For WMo (Cmmm), we look for the biaxial strain in the (001) plane that brings the density to 15.28 g/cm³, allowing a tolerance of 0.04 g/cm³. Each run is a calculation with WC in SIESTA. We should keep in mind that runs can only be made at the following settings: -3.6, -2.4, -1.2 and 0 %.

The first calculation is done at -2.4 %. It gives 15.20 g/cm³. The value so far is too low. Since stretching a crystal usually lowers its density, the next setting should lie on the side this indicates, and so we take -3.6 %, which gives 15.42 g/cm³. Here the search ends without a match. The settings -3.6 % and -2.4 % are neighbours, and the target of 15.28 g/cm³ falls between their results, but neither result lies within the tolerance. The closer of the two is -2.4 %, at 15.20 g/cm³. A straight line between the two results would reach the target at about -2.8 %.